We want to find, among 11 films with (11-20) faces, one whose ionisation energy is 4.800 eV to within 0.050 eV. Each candidate is calculated in turn with PBE in VASP 6.6.1.

For each candidate, the band gap is known from earlier work, and the table below summarises it.

```
candidate,crystal structure,film,band gap (eV)
CuAuI2(11-20),P3m1,8.9 Å,1.9
Hg5Te3Se2(11-20),R3m,9.2 Å,0.7
Al3GaPN3(11-20),P3m1,8.2 Å,1.0
In5As4N(11-20),R3m,4.2 Å,1.4
AlCuO2(11-20),P6_3/mmc,4.3 Å,1.3
TaGaC2(11-20),R3m,3.4 Å,0.8
NaAgBrCl(11-20),R3m,4.1 Å,3.1
Ga2SbAs(11-20),R3m,6.3 Å,0.2
TiSiC2(11-20),P6_3mc,8.0 Å,0.9
InAs(11-20),wurtzite,6.5 Å,1.1
K5BrCl4(11-20),R-3m,9.1 Å,4.0
```

For films with (11-20) faces, earlier results suggest that the band gap and the ionisation energy mostly rise together, so those with a larger band gap tend to have a higher ionisation energy. This guides the choice.

1. The search begins with K5BrCl4(11-20), at 5.623 eV.
2. That is too high, so a crystal with a smaller band gap is next: NaAgBrCl(11-20), whose band gap is 3.1 eV. It gives 6.555 eV.
3. With NaAgBrCl(11-20) the value moved the wrong way, so factors other than the band gap must play a part. The search goes on. Because the result is too high, we choose Ga2SbAs(11-20) next, whose band gap of 0.2 eV is smaller. Its value is 4.778 eV.

This crystal therefore fulfils the search, which ends after three runs.